The aim is to find, among 16 crystals that contain indium, a crystal whose refractive index is 2.889 within 0.040. Each candidate is calculated in turn with r2SCAN in the unnamed code. From earlier calculations, the band gap of every candidate is already known.

```
candidate,structure,band gap (eV)
Y2Sc3AlIn2N8,Pmm2,1.32
In2O3,Ia-3,1.66
Be2InCuS4,I-42m,2.06
InI3O9,P6_3,4.08
Mg2InAgS4,I-42m,2.22
ScAl2InN4,Pmmm,2.52
In2TeS2,I4_1md,1.99
Sc2AlIn3N6,Cm,1.59
InSe,Pnnm,1.26
InTlTeS4,I-4,1.33
InAlN2,P-4m2,1.54
YAl2InO6,Cm,3.37
Al2In2AsP3,Pmm2,1.71
Al2InAsP2,Imm2,1.69
Al2GaInAsP3,Cm,1.46
Al3InN4,Cm,2.75
```

For crystals that contain indium, earlier results show that the refractive index is mostly lower when the band gap is larger, so the next candidate is chosen with that in mind.

Calculated first, Mg2InAgS4 gives a refractive index of 2.196. The value falls short, so the next candidate has a smaller band gap: Y2Sc3AlIn2N8 (1.32 eV), giving 2.869. Its result matches the target of 2.889 within the tolerance, and the search stops after two runs.